The density of LuNbO4 (P-4m2) is to be brought to 8.25 g/cm³, within 0.02 g/cm³, by choosing the pressure. PBE calculations in GPAW are used. Calculations are available only at 0, 2.5, 5, 7.5 and 10 GPa.

A first calculation at 0 GPa yields 8.00 g/cm³.

So far the value was too low. The search moved to 5 GPa because pressure raises the density. This run gave 8.24 g/cm³.

The value is within the tolerance of the target, so the search stopped.